For Si8GeC7 (Pm), the strain along [001] under uniaxial stress yielding a transverse strain of 0.296 % to within 0.040 % is sought. PET-OMAD-S calculations with UPET are used for this purpose. No settings other than -2.4, -1.2, +1.2 and +2.4 % were available for the calculations.

An initial run at +1.2 % yields -0.199 %. -2.4 % was tried next, because the value so far was too low and a crystal that is stretched in one direction usually shrinks across it. It gave 0.411 %. A linear estimate from the last two runs places the target near -1.7 %, so the closest available setting, -1.2 %, is used next and yields 0.204 %. No setting meets the tolerance. The neighbouring settings -2.4 % and -1.2 % give results either side of the target of 0.296 %, but neither lies close enough. The nearer is -1.2 %, with 0.204 %, and a straight line between the two results reaches 0.296 % at about -1.7 %.

The following table gives all runs described above, in the sequence in which they were carried out.

```
strain (%),transverse strain (%)
1.2,-0.199
-2.4,0.411
-1.2,0.204
```